Adjusting the band gap of HfS2 (single layer) by varying the biaxial strain in its plane

The aim of this experiment is to find the biaxial strain in its plane at which HfS2 (single layer) has a band gap of 1.429 eV, with a tolerance of 0.030 eV. The runs use LDA (VWN) in FLEUR MaX-R8.1. All calculations start from structures that were relaxed earlier with r2SCAN. Calculations are available only at the following settings: -1.5, 0, +1.5 and +3 %.

A first calculation at +1.5 % returns 1.339 eV. The result falls short of the target. With only one run the direction is unclear, so -1.5 % is tried as a second point and gives 0.983 eV.

After a step in the wrong direction, the search reverses, and the next run at +3 % returns 1.491 eV. The target of 1.429 eV is bracketed by the neighbouring settings +1.5 % and +3 %, but it is reached by neither of them within the tolerance. The smaller deviation belongs to +3 %, with 1.491 eV. Drawing a straight line between the two results, the target would lie at about +2.4 %.